Calculations with PBE in VASP 6.6.1 are used to find the biaxial strain in the (0001) plane at which the mean nearest-neighbour distance of Eu2TeSe (R-3m) equals 3.128 Å to within 0.002 Å. Within this work, runs are possible at -1.6, -0.8, 0, +0.8 and +1.6 % and at no other settings.

First, 0 % is tried, giving 3.118 Å. It is known that stretching a crystal usually moves its atoms apart. With the present value too low, the next run therefore uses +1.6 %, which yields 3.139 Å. The last two runs, joined by a straight line, place the target at about +0.76 %. At +0.8 %, the nearest setting to that, the result is 3.128 Å. Since this result is close enough to the target of 3.128 Å, the search ends.

Gathered here, in order of execution, are all the runs discussed in the preceding paragraphs.

| strain (%) | mean nearest-neighbour distance (Å) |
|---|---|
| 0 | 3.118 |
| 1.6 | 3.139 |
| 0.8 | 3.128 |